## Search over strain along [001] under uniaxial stress for a chosen density in TiRh (P4/mmm)

The density of TiRh (P4/mmm) is to be brought to 8.57 g/cm³, within 0.01 g/cm³, by adjusting the strain along [001] under uniaxial stress. Each setting is calculated with PBEsol using SIESTA. Calculations are available only at the following settings: -3, -1.5, 0, +1.5 and +3 %.

The first setting tried is 0 %, and the value there is 8.63 g/cm³. The next run uses +3 % and gives 8.57 g/cm³. This choice follows from the value so far being too high, since stretching a crystal usually lowers its density. That is close enough to 8.57 g/cm³, and no further runs are made. In total two runs were needed.